Y6ScAlN8 (C2/m): mean nearest-neighbour distance against strain along [001] under uniaxial stress

For Y6ScAlN8 (C2/m), the mean nearest-neighbour distance should be 2.334 Å, within 0.002 Å. Which strain along [001] under uniaxial stress gives this? PBEsol calculations in VASP are used to find out. We can run the calculation at -3, -2, -1 and 0 % only.

Start at 0 %. The result is 2.337 Å.

So far the value is too high. Since stretching a crystal usually moves its atoms apart, we move to −2 %. The result is 2.320 Å.

The results at −2 % and 0 % bracket the target. The next run is at −1 %, which lies in between. It gives 2.333 Å.

This is within the tolerance. The search ends.

To hit 2.334 Å exactly, interpolation suggests a setting of about −0.75 %.